Finding a crystal with the right maximum zone-centre phonon frequency without LO shift among crystals of space group R-3

Which of these 8 crystals of space group R-3 has a maximum zone-centre phonon frequency without LO shift of 859.90 cm⁻¹, give or take 20.00 cm⁻¹? We go through them one by one, computing the maximum zone-centre phonon frequency without LO shift with PET-MAD-S 1.6+D3(BJ) in UPET 0.3.1.

Here is the mean nearest-neighbour distance for each candidate, taken from earlier calculations:

```
candidate  mean nearest-neighbour distance (Å)
LiTaO3                                  1.9481
NaTaO3                                  1.9977
LiAsCl6                                 2.3092
MgSbSe3                                 2.5465
Mg3WO6                                  1.9392
Ba3WO6                                  2.1372
InGeTe3                                 2.6277
KTaO3                                   2.0748
```

Earlier results for crystals of space group R-3 show that a larger mean nearest-neighbour distance mostly goes with a lower maximum zone-centre phonon frequency without LO shift, and we use that to pick the next candidate.

First up is Ba3WO6, which gives 789.85 cm⁻¹. The value is too low. The next choice is therefore KTaO3, which has a smaller mean nearest-neighbour distance of 2.0748 Å, and its result is 787.18 cm⁻¹. The result for KTaO3 moved away from the target, against the rule of thumb, so the mean nearest-neighbour distance isn't the whole story. Still, the search goes on. Since that is too low, NaTaO3, with a smaller mean nearest-neighbour distance of 1.9977 Å, is next. Result: 772.21 cm⁻¹. For NaTaO3 the rule of thumb fails, and the result drifts away from the target. So the mean nearest-neighbour distance isn't everything, and we carry on. We're below the target, so we pick Mg3WO6, whose mean nearest-neighbour distance of 1.9392 Å is smaller. That gives 866.91 cm⁻¹. That settles it: this crystal is the one we were looking for.